For YScSi2O7 (C2), which biaxial strain in the (001) plane gives a minimum direct gap of 5.360 eV within 0.020 eV? Calculations with r2SCAN in the unnamed plane-wave code decide. Only the settings 0, +1.2, +2.4 and +3.6 % are available for calculation.

First result, at 0 %, is 5.514 eV. Since the first run already sat at an end of the range and came out too high, every remaining candidate lies on one side of it. Next: +1.2 %. Result: 5.362 eV. The target is 5.360 eV, and this result is within the tolerance. Total: two runs.